**Mean nearest-neighbour distance of Ta2Al3C4 (P6_3/mmc) as a function of biaxial strain in the (11-20) plane**

The target is a mean nearest-neighbour distance of 2.058 Å for Ta2Al3C4 (P6_3/mmc), to within 0.001 Å. The setting varied is biaxial strain in the (11-20) plane, and each run uses r2SCAN in VASP 6.6.1. The data cover the settings -2, -1, 0, +1 and +2 % and no others.

At 0 %, the starting point, the result is 2.051 Å.

The value so far is too low. Since stretching a crystal usually moves its atoms apart, the next setting is +2 %, on the side this points to. It gives 2.058 Å.

With that, the result lies within the tolerance, and the search stops after two runs.